Tuning the uniaxial stress of Sn5Te3Se2 (R-3m) by strain along [0001] under uniaxial stress

The question addressed here is at which strain along [0001] under uniaxial stress the uniaxial stress of Sn5Te3Se2 (R-3m) comes to 0.592 GPa within 0.100 GPa. Calculations with r2SCAN in VASP 6.6.1 provide the answer. Calculations are available only at the settings -2.4, -1.2, +1.2 and +2.4 %.

The search begins at −2.4 %, where the result is −1.048 GPa. Physical reasoning fixes the next step. The present value is too low, and more stretching needs more tensile stress, so the search continues with +1.2 %, giving 0.557 GPa. This is within the tolerance, and the search ends after two runs.